Which of 11 crystals of space group Cm that contain arsenic has a formation energy of -0.1797 eV/atom, within 0.0200 eV/atom? To find out, the formation energy was calculated for one candidate after another with PBEsol in GPAW. The following table shows the volume per atom of each candidate, which was obtained in earlier calculations.

```
candidate       volume per atom (Å³)
Al2GaInSbAs3                   25.62
Ta2AsP                         16.29
AlIn6Sb2As5                    28.91
Al6AsP5                        20.91
Al3AsP2                        21.30
Al2InAsP2                      22.76
NbWAsP3                        15.53
Zn3Al3Sb2AsSe3                 24.70
In6SbAs5                       29.04
Al6As5P                        22.53
AlGa5In2As8                    24.23
```

The choice of candidates was guided by earlier results for crystals of space group Cm that contain arsenic, in which a larger volume per atom is mostly accompanied by a higher formation energy. I began with NbWAsP3, which gives -0.5526 eV/atom. Since the result is too low, I moved to AlGa5In2As8, whose volume per atom is larger at 24.23 Å³, and this gives -0.2797 eV/atom. A linear estimate based on the last two results suggests a volume per atom of about 27.42 Å³. Of the remaining crystals, AlIn6Sb2As5 (28.91 Å³) lies nearest to this, and its result is -0.1767 eV/atom. This lies close enough to the target of -0.1797 eV/atom, so the search ended with this crystal after three runs.